At what biaxial strain in the (001) plane does the in-plane stress of Cd3Te2S (Cm) reach 1.77 GPa, within 0.20 GPa? Calculations with PET-OMAD-S in UPET are used to answer this. Calculations are available only at -2.4, -1.2, +1.2 and +2.4 %.

We start at −2.4 %, which gives −1.69 GPa. The value so far is too low. Since more stretching needs more tensile stress, the next setting is +1.2 %, which gives 0.83 GPa. Drawing a straight line through the last two results gives about +2.5 % for the target. We use +2.4 %, the nearest available setting, and obtain 1.65 GPa. The target value 1.77 GPa is reached within the tolerance, which ends the search.